**A search among crystals that contain titanium for a chosen formation energy**

Using PBEsol in VASP, I calculated the formation energy for one candidate at a time, to find which of 16 crystals that contain titanium reaches -1.3430 eV/atom within 0.1000 eV/atom. Earlier calculations provide the mean nearest-neighbour distance for all of the candidates, which I list here.

| candidate | structure | mean nearest-neighbour distance (Å) |
|---|---|---|
| Zr2Ti2Si5Ge3 | C2 | 2.61 |
| CdTiO3 | Pna2_1 | 1.97 |
| ZrTiMoN3 | Imm2 | 2.13 |
| LiLaHfTiO6 | F-43m | 2.11 |
| Zr2HfTiO8 | C2/m | 2.01 |
| Ti7CrN8 | P-3m1 | 2.11 |
| TiVO4 | P2_1/m | 1.79 |
| ZrHfTiPb3O9 | P3m1 | 2.08 |
| HfTiS4 | I-4 | 2.28 |
| TiMoSi2 | Pmn2_1 | 2.50 |
| ZrTiSe3S | Amm2 | 2.50 |
| HfTi4N5 | I4/m | 2.09 |
| Sr2TiSnO6 | Pmm2 | 2.10 |
| TiCrCN | Cm | 2.05 |
| TiNbO4 | Pc | 1.99 |
| TiWN2 | P-3m1 | 2.14 |

To choose the next candidate, I relied on earlier results for crystals that contain titanium: those with a larger mean nearest-neighbour distance mostly show a higher formation energy. The first candidate was HfTi4N5, for which the formation energy came out as -1.9396 eV/atom. Since this falls short of the target, I turned to a crystal with a larger mean nearest-neighbour distance, namely HfTiS4 (2.28 Å), and obtained -1.1225 eV/atom. From a linear estimate through the last two results, a mean nearest-neighbour distance of about 2.23 Å would be needed. The nearest candidate left was TiWN2, at 2.14 Å, giving -1.1234 eV/atom. This value is too high. A smaller mean nearest-neighbour distance was called for, so I chose Sr2TiSnO6, at 2.10 Å, which gave -2.7874 eV/atom. This value is too low. A larger mean nearest-neighbour distance was called for, so I chose ZrTiMoN3, at 2.13 Å, which gave -1.4116 eV/atom. This is the crystal I was looking for, so the search ends here.